**Which of the crystals that contain bromine has the wanted Debye temperature**

The task is to pick from 9 crystals that contain bromine the one whose Debye temperature is 315 K, to within 10 K. Each candidate in turn is calculated with PBE, using Quantum ESPRESSO 7.5. Each candidate's volume per atom, taken from earlier calculations:

\begin{tabular}{lrr}
\hline
candidate & structure & volume per atom (Å³) \\
\hline
Li2BrCl & P4/mmm & 19.08 \\
BaBr2 & fluorite & 39.17 \\
CsPbBrCl2 & P4/mmm & 39.54 \\
RbPb2PBr2 & P-6m2 & 33.48 \\
Ti2BrN & P-6m2 & 13.78 \\
SrBr2 & fluorite & 34.44 \\
Li4Br3Cl & Pm-3m & 20.01 \\
ScV2BrN2 & P-6m2 & 13.15 \\
TlBr & rock salt & 38.52 \\
\hline
\end{tabular}

In crystals that contain bromine, a larger volume per atom tends to come with a lower Debye temperature. Earlier results show this, and it steers the next pick.

1. The first candidate is BaBr2. Its Debye temperature comes out as 145 K.
2. The result falls short of the target, so a smaller volume per atom is needed. RbPb2PBr2 has 33.48 Å³ and gives 155 K.
3. This lies below the target. We move to a smaller volume per atom and pick Li4Br3Cl (20.01 Å³). It gives 282 K.
4. Assuming a straight line through the last two results, the target lies at a volume per atom of about 16.51 Å³. We pick Li2BrCl, whose volume per atom of 19.08 Å³ is closest, and get 311 K.

So this crystal is the one. The search took four runs.